Setting the pressure to get the target density for In5Sb2As2P (R3m)

My goal was a density of 5.453 g/cm³ for In5Sb2As2P (R3m), within 0.010 g/cm³, by adjusting the pressure. I did the calculations in VASP at the PBE level. I can't choose the setting freely. The runs can be done at 0, 0.5, 1 and 2 GPa and at no other values.

I started at 0.5 GPa and got 5.297 g/cm³.

The last result was too low, and since pressure raises the density, 1 GPa was the sensible next setting. That run gave 5.354 g/cm³.

Following a straight line through the last two results, I expected the target near 1.87 GPa. So I tried 2 GPa, the nearest setting, and got 5.460 g/cm³.

This is close enough to 5.453 g/cm³, and the search ended with that run.

For reference, this table lists every run from above in the order it was made.

```
pressure (GPa)	density (g/cm³)
0.5	5.297
1	5.354
2	5.460
```